At what biaxial strain in the (0001) plane does MgI2 (CdI2 type) reach a mean nearest-neighbour distance of 2.900 Å, within 0.002 Å? To find out, I run calculations with PBE+D3(BJ) in GPAW 26.7.0. Runs are possible only at the following settings: -1.2, 0, +1.2 and +2.4 %.

Starting at 0 %, the calculation gives 2.912 Å. So far the result is too high. It is known that stretching a crystal usually moves its atoms apart. That points to −1.2 % as the next setting, and it gives 2.899 Å. This lies within the tolerance of the target, so the search ends here.